This workflow looks for the biaxial strain in the (001) plane that brings the minimum optical phonon frequency of SiGeO4 (Cmmm) to 174.5 cm⁻¹, with a tolerance of 0.9 cm⁻¹. The calculations use LDA in the unnamed plane-wave code. No run can be made at settings other than -1.5, 0, +1.5 and +3 %.

The starting point is 0 %, and the result there is 181.2 cm⁻¹.

That is higher than needed. To find out which way to go, a second run is made at +3 %, with the result 192.1 cm⁻¹.

The last two results define a straight line that reaches the target at about -1.8 %. Since the closest setting available is -1.5 %, the next run uses it and gives 174.4 cm⁻¹.

The search is complete after three runs, because this value is within the tolerance.

Each run mentioned above is summarised in the table that follows, in the order it was made.

\begin{tabular}{lr}
\hline
strain (\%) & min. optical phonon at Γ (cm⁻¹) \\
\hline
0 & 181.2 \\
3 & 192.1 \\
-1.5 & 174.4 \\
\hline
\end{tabular}